### Search over strain along [001] under uniaxial stress for a target transverse strain of GaInTeSe (P2/m)

Wanted is the strain along [001] under uniaxial stress at which the transverse strain of GaInTeSe (P2/m) comes to 0.179 %, give or take 0.040 %. The answer comes from calculations with PET-MAD-S 1.6 in UPET. Runs are possible only at -1.6, -0.8, +0.8 and +1.6 %.

The search begins at +1.6 %, which gives -0.393 %.

So far the value is too low. It is known that a crystal that is stretched in one direction usually shrinks across it. This points to -0.8 % as the next setting. The result is 0.206 %.

The result is close enough to the target. No further runs are needed.